# TaNbV2O10 (Pm): biaxial strain in the (100) plane for a specified band gap

The biaxial strain in the (100) plane that brings the band gap of TaNbV2O10 (Pm) to 1.655 eV ± 0.010 eV is sought, using AM05 in VASP. All structures had been relaxed with r2SCAN before these calculations. Calculations can be set up at -2.4, -1.2, 0, +1.2 and +2.4 % and at no other settings.

The search begins at -1.2 %, with a result of 1.725 eV.

The result exceeds the target. A second run at -2.4 %, to find the direction, gives 1.817 eV.

From a straight line through the last two points, the target lies near -0.3 %. At 0 %, the nearest setting, the result is 1.658 eV.

With this result inside the tolerance, the search ends. It took three runs.